**Search for a target mean nearest-neighbour distance among crystals of space group C2/m**

The search seeks, among 13 crystals of space group C2/m, one with a mean nearest-neighbour distance of 2.465 Å to within 0.030 Å, calculating each candidate in turn with PBEsol in the unnamed plane-wave code. For each candidate the mean atomic mass is known beforehand:

| candidate | mean atomic mass (u) |
|---|---|
| NbW4Mo | 154.04 |
| In2NiAg | 99.05 |
| CoNi2Pd | 70.68 |
| WPb2O5 | 84.78 |
| Na2Nb4O11 | 34.92 |
| NbInO4 | 45.29 |
| Zn6Te5Se | 92.44 |
| Co3NiSi8 | 38.35 |
| TaV2WC4 | 64.34 |
| MnRhSb6 | 111.05 |
| GeSn2Te2Se2 | 103.31 |
| TaIr5 | 190.34 |
| Si3Ge | 39.22 |

The choice is guided by earlier results for crystals of space group C2/m, in which the mean nearest-neighbour distance is mostly larger where the mean atomic mass is higher. The first candidate, TaIr5, gives a mean nearest-neighbour distance of 2.718 Å. Too high, so the search turns to a lower mean atomic mass, choosing NbW4Mo (154.04 u), which gives 2.733 Å. The result for NbW4Mo moved away from the target, against the rule of thumb, so mean atomic mass is not the only factor. To lower the result, MnRhSb6, with a lower mean atomic mass of 111.05 u, is calculated next: 2.583 Å. A straight line through the last two results puts the target at a mean atomic mass of about 77.23 u. Of those left, CoNi2Pd comes nearest (70.68 u) and gives 2.477 Å. This crystal is therefore the one sought, and the search ends.